# Selection of a crystal by effective hole mass from crystals that contain lead

To find which of 8 crystals that contain lead reaches an effective hole mass of 1.194 mₑ to within 0.040 mₑ, candidates were calculated in turn using LDA as implemented in PySCF. All calculations start from geometries that had been relaxed with rev-vdW-DF2. The band gap of each candidate is known from earlier calculations and is listed in the following table.

| candidate | structure | band gap (eV) |
|---|---|---|
| CaPbCl4 | P4/nmm | 2.9 |
| SnPbSeS | Pm | 0.5 |
| CdPbCl4 | P2/m | 3.1 |
| Sn2Pb2Se3S | Pm | 0.4 |
| CdPbBr4 | P2/m | 2.5 |
| PbSnS2 | Pmn2_1 | 0.9 |
| SnPbBr4 | P2/m | 1.9 |
| PbSnS2 | P2_1/m | 0.8 |

For crystals that contain lead, earlier calculations indicate that the effective hole mass is mostly larger where the band gap is larger. The search made use of this. The first candidate is SnPbSeS, whose effective hole mass comes out as 0.381 mₑ. Too low a value calls for a larger band gap, so SnPbBr4, with 1.9 eV, follows and gives 0.885 mₑ. According to a linear estimate, the target corresponds to a band gap of about 2.8 eV. The candidate closest to this among those left is CaPbCl4 (2.9 eV), with a result of 1.773 mₑ. A straight line through the last two results puts the target at a band gap of about 2.2 eV. Of the remaining candidates, CdPbBr4 comes closest with 2.5 eV, and it gives 1.187 mₑ. This crystal is therefore the one that was sought, and the search ended there.